Finding the pressure at which GaInN2 (P4/mmm) reaches a target lattice parameter a

To find the pressure that brings the lattice parameter a of GaInN2 (P4/mmm) to 3.157 Å (tolerance 0.005 Å), we ran a series of PBEsol calculations in CP2K 2026.2. Within this study, runs can be made at 0, 5, 10 and 20 GPa and at no other setting.

A first calculation at 0 GPa results in 3.187 Å. At this stage the result was too high. It is known that pressure usually shortens the lattice parameters, so 10 GPa was chosen next, giving 3.136 Å. The linear estimate from the last two runs is about 5.9 GPa. Choosing the nearest setting, 5 GPa, gives 3.160 Å. The result agrees with the target of 3.157 Å within the tolerance, so the search stopped here.

A full record of the runs, kept in the order of execution, is given in the table below.

```
pressure (GPa)	a (Å)
0	3.187
10	3.136
5	3.160
```